# Search of crystals that contain silver for a set value of Debye temperature

This section records a search among 8 crystals that contain silver for one with a Debye temperature of 431.71 K, with a tolerance of 4.00 K. Candidates are calculated one after another with SevenNet-l3i5 using SevenNet 0.13.0. The mean atomic mass of each candidate is already known and is listed below.

```
candidate	structure	mean atomic mass (u)
In3AgAs2Se2	P-4m2	95.0
LiTa2AgO6	R32	57.3
Ni3CuAg2Sn2	Pmm2	86.6
CuAg2PtSn2	Immm	118.6
CuAgAu2Sn4	P2/m	130.0
GaAg6Sb	Pmm2	104.8
TaAgRu2	Heusler	122.7
MgAg2SnS4	Ama2	60.9
```

The choice is guided by earlier results for crystals that contain silver: within that group, those with a higher mean atomic mass mostly show a lower Debye temperature. For GaAg6Sb, the first candidate, the Debye temperature comes out at 131.61 K. This is too low, so the next candidate has a lower mean atomic mass: LiTa2AgO6, with 57.3 u. It gives 432.11 K. Being within the tolerance, this crystal satisfies the search, and no further candidates are examined.